The target was a strain normal to the plane of 0.562 % for RuSi (CsCl type), within 0.100 %, reached by varying the biaxial strain in the (001) plane. The calculations used PBEsol in VASP. Runs were possible only at -2, -1, +1 and +2 %.

At +1 %, the first run gave −0.538 %. The last value came out too low. As a crystal that is stretched in a plane usually gets thinner across it, the appropriate side was clear, and −2 % produced 1.235 %. A straight line through the two latest runs gave about −0.9 % for the target, so the next run was at −1 %, the closest available. It gave 0.600 %. The tolerance was met at this point, and the search for 0.562 % was complete.

The table below records every run from this study in the order it was carried out.

| strain (%) | normal strain (%) |
|---|---|
| 1 | −0.538 |
| −2 | 1.235 |
| −1 | 0.600 |